# A screen of crystals that contain fluorine by minimum direct gap

Which of 13 crystals that contain fluorine had a minimum direct gap of 6.0 eV, within 0.2 eV? The minimum direct gap was calculated for one candidate at a time with r2SCAN in VASP.

Earlier calculations had already given the volume per atom of each candidate, as listed below.

```
candidate	structure	volume per atom (Å³)
BaGeF6	R-3m	13.771
NaMoO3F	P2_1/m	13.384
BaMgAsF	P4/nmm	23.145
Cs2PtF6	Fm-3m	20.329
K2PtF6	P-3m1	14.595
TaO2F	P4/mmm	15.174
LiPF6	R-3	10.482
La2Lu2N3F3	Pm	15.766
Cs2GeF6	Fm-3m	19.964
RbO3F	R3m	18.871
Li5Cl2F3	R-3m	11.248
SnPbCl2F2	P4mm	20.016
Li3InF6	Fm-3m	12.543
```

Previous calculations on crystals that contain fluorine had shown a tendency for the minimum direct gap to be smaller when the volume per atom was larger. That tendency guided which candidate came next.

The first candidate was K2PtF6, with a minimum direct gap of 3.0 eV.

The value was too low, pointing to a smaller volume per atom. The next candidate, LiPF6 with 10.482 Å³, gave 9.2 eV.

Fitting a straight line to the two latest results gave a volume per atom of about 12.605 Å³. The nearest remaining candidate, Li3InF6 with 12.543 Å³, yielded 5.9 eV.

This was the crystal in question, since its value lay within the tolerance of the target.